A search was made among 11 crystals that contain bismuth for a formation energy of -0.9121 eV/atom, within 0.0700 eV/atom, with each candidate calculated in turn using PBE in the unnamed plane-wave code. The table below gives the known mean atomic mass of each candidate.

```
candidate           mean atomic mass (u)
La2AlBiO6 (P4/mmm)                    61
BiFeO3 (R3c)                          63
In6BiSb5 (P-4m2)                     126
Ba2TaBiO6 (R-3)                       76
Mg4Bi2O9 (P-3c1)                      44
LaAl2BiO6 (P-3m1)                     50
BaCdBiF (P4/nmm)                     119
TiRu2BiO6 (R3)                        55
NaBiO2 (C2/c)                         66
Li2BiAsF12 (P-1)                      33
RuBiO3 (R3m)                          72
```

The choice of candidates was guided by earlier results for crystals that contain bismuth, in which the formation energy was mostly higher where the mean atomic mass was higher.

Starting with Ba2TaBiO6, the calculation gave -2.5348 eV/atom. To raise the result, a candidate with a higher mean atomic mass was selected, namely In6BiSb5 (126 u). It gave -0.0989 eV/atom. A linear estimate based on the last two results gave a mean atomic mass of about 109 u. The candidate BaCdBiF, with 119 u, was closest and resulted in -1.7395 eV/atom. After three runs, the search was closed without a result. The rule that guided it, applied to the values already obtained, called for a mean atomic mass between 119 u and 126 u. No candidate that remained untried fell within these bounds, and the nearest value found was -0.0989 eV/atom, for In6BiSb5.